# Determination of the biaxial strain in the (001) plane at which CoNiB (Ima2) attains a specified volume per atom

At what biaxial strain in the (001) plane does the volume per atom of CoNiB (Ima2) reach 8.53 Å³, within 0.01 Å³? Calculations with PET-OMat-S in UPET 0.3.1 are used to answer this. Runs can be performed only at -1.6, -0.8, 0, +0.8 and +1.6 %.

A first run at 0 % gives 8.68 Å³. The value so far is too high. Since stretching a crystal usually gives it more volume, the next setting is -0.8 %, which gives 8.61 Å³. Linear estimation from the last two runs suggests -1.71 %. Taking the nearest available setting, -1.6 %, one obtains 8.54 Å³. That result lies within the tolerance, and the search is complete.